For InCo3SnS2 (R-3m) I looked for the biaxial strain in the (11-20) plane that gives a density of 6.82 g/cm³, accepting a deviation of up to 0.02 g/cm³. The calculations were done with PBE in GPAW. Runs are available only at -1.5, 0, +1.5 and +3 %.

At 0 % the result is 7.12 g/cm³.

Status: the value is too high. From physics, stretching a crystal usually lowers its density. I therefore ran +3 % next, which returned 6.81 g/cm³.

This is close enough to the target of 6.82 g/cm³, and the search ends after two runs.

For exactly 6.82 g/cm³, interpolation between the runs gives roughly +2.90 %.